At which share of Te replaced by Se does the volume per atom of ScGeSbTe4 (R3m) come to 27.705 Å³, within 0.300 Å³? We answer this with calculations using rev-vdW-DF2 in VASP. Runs are possible only at 0, 25, 62.5, 75 and 100 %, and the search therefore stays within this set.

We start at 100 % and obtain 24.844 Å³.

The value from the first run is too low. That run used an extreme setting, so the search moves to the one side left open and tries 62.5 %. The result is 26.750 Å³.

The value moves toward the target but falls short, so we go further, to 25 %, and obtain 28.465 Å³.

Between the adjacent settings 25 % and 62.5 % the result passes the target of 27.705 Å³, but neither value is close enough. The best available is 25 %, which gives 28.465 Å³. A linear estimate puts the target at about 42 %.